Picking out a crystal with the right minimum direct gap from crystals of three elements

Which of these 10 crystals of three elements has a minimum direct gap of 5.46 eV, to within 0.30 eV? To find out, we calculate the minimum direct gap for one candidate at a time, using G0W0@PBE in VASP. Before these calculations, the crystal structures had been relaxed with PBEsol.

Before we start, it helps to look at the known mean atomic mass of each candidate, listed below.

```
candidate  structure  mean atomic mass (u)
LiHO             R3m                     8
GaInP2           R3m                    62
LiBO2          I-42d                    12
AlGa3O6           R3                    33
Ag2SiF6        Fm-3m                    40
Hf3SnO8         Amm2                    65
Sc3GaN4       P4/mmm                    33
ScBiO3          P3m1                    60
ScAlO3           R3m                    24
ZrSiO4        I4_1/a                    31
```

Let us use what is already known about crystals of three elements. For these crystals, earlier results show that a higher mean atomic mass mostly comes with a smaller minimum direct gap, and this helps us decide which candidate to try.

Our first choice is Hf3SnO8, and the calculation gives 4.50 eV. Too low, so next comes ScBiO3 with a lower mean atomic mass of 60 u, giving 1.92 eV. Here the rule of thumb fails: ScBiO3 takes us away from the target. The mean atomic mass is a useful guide, but not the only thing that counts. We go on to the next step. Since the value is too low, a crystal with a lower mean atomic mass is chosen next. This is AlGa3O6, with 33 u, and it gives 5.54 eV. We can stop here: this crystal meets the target of 5.46 eV.